This search covers 9 crystals of three elements. We seek a transverse speed of sound of 1.9 km/s within 0.1 km/s. Each candidate is calculated in turn with PBEsol in GPAW 26.7.0. The mean nearest-neighbour distance of the candidates, from earlier calculations, is listed below.

```
candidate     structure  mean nearest-neighbour distance (Å)
ScPtSb     half-Heusler                               2.7315
Al3SbAs2           Imm2                               2.4919
Al4CoOs3          Im-3m                               2.5684
MgZn2Se3           Imm2                               2.4595
HfMoAs4              Cm                               2.5960
Mo2AsP             Pmm2                               2.4605
BaLiBi         P6_3/mmc                               3.1392
Na3LiH4           Pm-3m                               2.3142
Ta2PtW           P4/mmm                               2.7793
```

Among crystals of three elements, those with a larger mean nearest-neighbour distance mostly have a lower transverse speed of sound, according to earlier results. The search uses this trend.

The search begins with Ta2PtW, which gives 2.1 km/s.

Too high, so a crystal with a larger mean nearest-neighbour distance is tried: BaLiBi, at 3.1392 Å, which gives 2.0 km/s.

The result is close enough to 1.9 km/s, so this is the crystal looked for.